Finding a crystal with the wanted mean nearest-neighbour distance among crystals that contain tungsten

Among 16 crystals that contain tungsten, we look for a mean nearest-neighbour distance of 2.538 Å, within 0.030 Å. One candidate at a time, MACE-MPA-0 calculations in MACE 0.3.16 give the mean nearest-neighbour distance.

Below, each candidate comes with its known mean atomic mass.

```
candidate    structure  mean atomic mass (u)
ZrWN2            P-6m2                 75.77
CrW3MoN5          P3m1                 76.95
WSiGe             Fdd2                 94.85
V3WO8             Cmmm                 38.72
TaW6              C2/m                183.43
WP         zinc blende                107.41
NbWSi3Ge          Amm2                 72.27
ReWO6            Fm-3m                 58.26
TiAl2W            Pmmm                 71.42
RuW               Amm2                142.45
W5N6          P6_3/mcm                 91.20
TaW2N3           P-62c                 98.44
Re2W            I4/mmm                185.42
TaPtIrW           Pmm2                188.02
InAgW2O8          P2/c                 59.86
TaCuRh3W           R3m                122.84
```

The choice of candidates follows earlier results for crystals that contain tungsten, in which those with a higher mean atomic mass mostly show a larger mean nearest-neighbour distance. First comes TaPtIrW, with a result of 2.774 Å. We need a lower result, so we take RuW, with a lower mean atomic mass of 142.45 u. The calculation gives 2.689 Å. From the last two points, a straight line gave about 61.50 u for the mean atomic mass at the target. InAgW2O8, with 59.86 u, was nearest among those left and gave 1.949 Å. Fitting a straight line to the last two results gives about 125.60 u for the mean atomic mass. The closest candidate left is TaCuRh3W (122.84 u), which yields 2.555 Å. This crystal matches the target of 2.538 Å, and the search ends.